**A search over crystals of space group Amm2 for a chosen transverse speed of sound**

Which of 10 crystals of space group Amm2 has a transverse speed of sound of 3.2 km/s, give or take 0.1 km/s? To answer this, we calculate the transverse speed of sound of one candidate after another, using PET-OMAD-S in UPET 0.3.1.

Earlier calculations already give the volume per atom for each candidate, as listed in the following table.

```
candidate     volume per atom (Å³)
Y2GaSn2As                    22.98
Al2In2BiAs3                  27.51
Y2GaSn2Sb                    24.64
Ti2NbCN2                      9.93
Y2GaSn2Bi                    25.40
Ta5NbC3N3                    11.61
La2Al4Cu3Ag3                 18.04
Sc6Al3GaN10                  10.27
W2SiGe3                      14.52
Ti4NbW2MoSi8                 14.55
```

Earlier results for crystals of space group Amm2 show that those with a larger volume per atom mostly have a lower transverse speed of sound, and we use this to guide the choice of candidates.

We start with Sc6Al3GaN10, whose transverse speed of sound comes out as 6.0 km/s. Since we are above the target, the next candidate should have a larger volume per atom. We choose Y2GaSn2As, whose volume per atom is 22.98 Å³, and get 1.9 km/s. From the last two results, a linear estimate gives a volume per atom of roughly 18.95 Å³. Among the candidates left, La2Al4Cu3Ag3 is nearest with 18.04 Å³. The result is 2.4 km/s. The result lies below the target. Following the rule of thumb, we pick a crystal whose volume per atom is smaller, namely W2SiGe3 (14.52 Å³), and obtain 3.5 km/s. A straight line through the last two results puts the target at a volume per atom of about 15.48 Å³. Of the candidates left, Ti4NbW2MoSi8 is closest, at 14.55 Å³. It gives 3.2 km/s. This is the crystal we wanted, found after five runs.